## Search among crystals that contain scandium for a given volume per atom

Which of 14 crystals that contain scandium has a volume per atom of 16.8 Å³, within 0.7 Å³? The volume per atom is calculated with PBEsol in the unnamed plane-wave code, one candidate at a time. The table lists the known mean atomic mass of every candidate.

| candidate | structure | mean atomic mass (u) |
|---|---|---|
| Sc2Si2O7 | C2/m | 23 |
| Rb2ScAgCl6 | Fm-3m | 54 |
| ScAl | Cmcm | 36 |
| ScB2 | P6/mmm | 22 |
| ScAl2N3 | Cm | 23 |
| ScAlN2 | I4_1/amd | 25 |
| ScBi | rock salt | 127 |
| Sc3Al | P6_3/mmc | 40 |
| Sc3Al | Cu3Au type | 40 |
| ScAs | rock salt | 60 |
| ScAg | CsCl type | 76 |
| Sc6TeO12 | R-3 | 31 |
| ScSi2 | P6/mmm | 34 |
| LiScTl2Cl6 | Fm-3m | 67 |

The search is guided by a trend seen in earlier results for crystals that contain scandium: where the mean atomic mass is higher, the volume per atom is mostly larger as well.

For the first candidate, ScAl2N3, the volume per atom comes out as 11.6 Å³. The result is too low. A crystal with a higher mean atomic mass follows, Rb2ScAgCl6 at 54 u, and gives 26.8 Å³. A straight line through the two latest results gives about 34 u for the mean atomic mass. The nearest candidate left, ScSi2 at 34 u, gives 16.4 Å³. This is the crystal that was looked for, and the search stops here.